Using the unnamed code with HSE06, I determine which of 12 crystals of four elements has an effective hole mass of 0.12 mₑ, to within 0.02 mₑ, by calculating one candidate after another. From earlier calculations I already have the minimum direct gap for every candidate:

```
candidate	structure	minimum direct gap (eV)
AlGaIn2Sb4	R3m	0.427
Zn2AlAgTe4	I-42m	1.979
TlCu2BSe4	I-4	1.022
HfZnCu2Se4	I-4	2.482
AlGa3Sb3P	Pmm2	0.852
YBiSeO2	Cmcm	2.835
Zn3Be2SeS4	I-4m2	3.868
GaCu2BSe4	I-4	2.120
Cu2B2Te3S	C2	1.627
Mg2SiGeSe6	R3	1.301
SrMoTeO6	P312	2.026
Cd2Ge2AsP3	C2	1.355
```

Among crystals of four elements, a larger minimum direct gap has mostly gone with a larger effective hole mass in earlier results. I let this guide my choice.

I begin with GaCu2BSe4 and obtain an effective hole mass of 0.45 mₑ. Too high. The next candidate has a smaller minimum direct gap: Cd2Ge2AsP3 (1.355 eV). The result is 0.18 mₑ. From a straight line through the previous two points, I expect the target at a minimum direct gap of roughly 1.185 eV. I calculate Mg2SiGeSe6 (1.301 eV), the nearest one left, and obtain 0.47 mₑ. With Mg2SiGeSe6, the value moved away from the target. This shows that the minimum direct gap is not the only thing that counts. I continue. Since the result exceeds the target, I choose AlGaIn2Sb4, with a smaller minimum direct gap of 0.427 eV. It yields 0.08 mₑ. I estimate with a straight line through the last two results that the target lies at a minimum direct gap of about 0.517 eV. The nearest remaining candidate, AlGa3Sb3P (0.852 eV), gives 0.13 mₑ. With this crystal the target is met, and I end the search after five runs.